**Adjusting share of Ge replaced by C in Si4Ge (Cm) until the density matches the target**

I want to find the share of Ge replaced by C at which the density of Si4Ge (Cm) reaches 2.820 g/cm³, within 0.010 g/cm³, using SevenNet-l3i5 calculations in SevenNet 0.13.0. My runs have to be done at one of 0, 25, 50, 75 and 100 %.

At 50 % the result is 2.775 g/cm³.

That falls short of the target. I needed a second point to see the direction and took 100 %: 2.616 g/cm³.

The linear estimate from the last two runs is about 36 %. I used 25 %, the closest setting, and got 2.847 g/cm³.

The search ends here. 2.820 g/cm³ lies between what 25 % and 50 % give, and there is nothing available between them. Both results are outside tolerance. Closest: 25 %, 2.847 g/cm³. Linear estimate for the target: about 34 %.